This section seeks, among 10 crystals that contain cadmium, a crystal whose volume per atom equals 27.0 Å³ to within 0.6 Å³, with each candidate calculated in turn using PET-MAD-S 1.6+D3(BJ) as implemented in UPET. For all candidates the mean atomic mass is known in advance, as the following table shows.

| candidate | structure | mean atomic mass (u) |
|---|---|---|
| MgCd2Te3 | I-4m2 | 105.3 |
| CdHgI4 | C2/m | 136.8 |
| CdGeI4 | Pm | 115.4 |
| BeCdSeS | R3m | 58.1 |
| Cd2PCl | P3m1 | 72.8 |
| MgCdI4 | P2_1/m | 107.4 |
| Mg2Cd2SeS3 | Pmm2 | 56.1 |
| Cd4SeS3 | P-43m | 78.1 |
| Al2CdS4 | I-4 | 42.1 |
| MgCdHgTe3 | C222 | 120.0 |

Among crystals that contain cadmium, a higher mean atomic mass has mostly gone together with a larger volume per atom in earlier results, which provides a guide for the search.

1. The search opens with MgCdHgTe3, for which the volume per atom comes to 34.1 Å³.
2. The result is too high, so a candidate with a lower mean atomic mass is needed, and Cd2PCl, at 72.8 u, gives 27.1 Å³.

It follows that this is the crystal being looked for, found after two runs.